### The density of CaNb2PbO6 (Amm2) as a function of strain along [100] under uniaxial stress

We seek the strain along [100] under uniaxial stress for which the calculated density of CaNb2PbO6 (Amm2) equals 6.971 g/cm³ within 0.008 g/cm³. All runs use PBEsol in Quantum ESPRESSO 7.5. Runs can be carried out at -4.5, -3, -1.5 and 0 %, and at no other setting.

The search starts at 0 %. The result there is 6.912 g/cm³. The value so far is too low. Since stretching a crystal usually lowers its density, the next setting is −1.5 %, which gives 6.950 g/cm³.

A straight line through the last two points puts the target near −2.3 %. We run at −3 %, the nearest available setting, and obtain 6.991 g/cm³. Neither −3 % nor −1.5 % gives a result within the tolerance, although these neighbouring settings bracket the target of 6.971 g/cm³. Of the two, −3 % is closer, with 6.991 g/cm³. Interpolating linearly between them gives about −2.3 % for the target.